### Matching a set band gap within crystals of space group C2

Target: a band gap of 4.48 eV, give or take 0.20 eV. Candidates: 10 crystals of space group C2. Method: r2SCAN in GPAW, one crystal per run. The mean atomic mass of every candidate is already known:

| candidate | mean atomic mass (u) |
|---|---|
| Pd3Pt5Mo4 | 139.9 |
| TiSeS | 53.0 |
| LuScSi2O7 | 35.3 |
| TiTa2Si3Ge3 | 79.1 |
| Zn2Cu4GeSnSe8 | 75.5 |
| Na2TaNbO6 | 41.6 |
| Ti2Si3Ge | 42.1 |
| Al3GaOs2 | 88.5 |
| ZrHfTi2Si4Ge4 | 64.0 |
| Zr3Ge3N8 | 43.1 |

Among crystals of space group C2, a higher mean atomic mass has mostly gone with a smaller band gap in earlier results, so the search uses that.

We start with TiTa2Si3Ge3, which gives 0.00 eV. Since that is too low, we pick a crystal with a lower mean atomic mass, namely Na2TaNbO6 at 41.6 u. It gives 4.37 eV. This is the crystal that was sought, with a value matching 4.48 eV.